# In3AsP2 (Cm): setting the density by share of In replaced by Al

The question is which share of In replaced by Al brings the density of In3AsP2 (Cm) to 4.516 g/cm³, within 0.100 g/cm³. Calculations with PET-MAD-S 1.6+D3(BJ) in UPET answer it. The available settings are 0, 33.3, 50, 83.3 and 100 %. No others can be run.

Run one is at 83.3 %. It gives 3.318 g/cm³.

That is too low. The direction is not yet clear, so a second run follows at 100 %. It gives 2.866 g/cm³.

Fitting a straight line to the last two points puts the target at about 39 %. The run at 33.3 %, the nearest option, gives 4.469 g/cm³.

The result lies within the tolerance. No further runs are needed.